Target: a Young's modulus of 42.39 GPa, within 7.00 GPa. Candidates: 10 crystals that contain beryllium. Method: MACE-MPA-0 in MACE, one calculation per candidate.

Each candidate's volume per atom is available from earlier work, summarised here:

```
candidate,structure,volume per atom (Å³)
BaBe2As2,I4/mmm,20.382
ZnBe3O4,Amm2,8.652
BeHg2Te3,P3m1,32.006
BeCdO2,Pmn2_1,10.713
BeCoNiGe,F-43m,10.464
VBeN2,P6_3/mmc,7.581
Zn3Be3TeSe5,Cm,21.526
YNbBe2Si2,P-3m1,14.913
BaBe3O4,P-62c,11.102
Zn3Be3TeSe3S2,P31m,20.390
```

In earlier results for crystals that contain beryllium, a lower Young's modulus mostly came with a larger volume per atom, so the volume per atom serves as a guide.

The first candidate is BeCoNiGe, with a Young's modulus of 177.23 GPa. That is too high, so a crystal with a larger volume per atom is next: Zn3Be3TeSe5, whose volume per atom is 21.526 Å³. It gives 80.28 GPa. The result is above the target. Moving to a larger volume per atom, we try BeHg2Te3 (32.006 Å³), which gives 40.46 GPa. That matches 42.39 GPa closely enough, so this crystal is the one.